### Finding the strain along [100] under uniaxial stress at which CuInS2 (P-4m2) reaches a target transverse strain

The goal is a transverse strain of 0.325 % for CuInS2 (P-4m2), within 0.070 %, by adjusting the strain along [100] under uniaxial stress. The runs below were done with PBE in CP2K 2026.2. Runs can be set up at -2, -1, +1 and +2 %, but not at any setting other than these.

Starting at +2 %, the calculation gives -0.660 %.

So far the result is too low, and because a crystal that is stretched in one direction usually shrinks across it, the search moves to -1 %. That run gives 0.336 %.

That is within tolerance of the target, so the search stops here.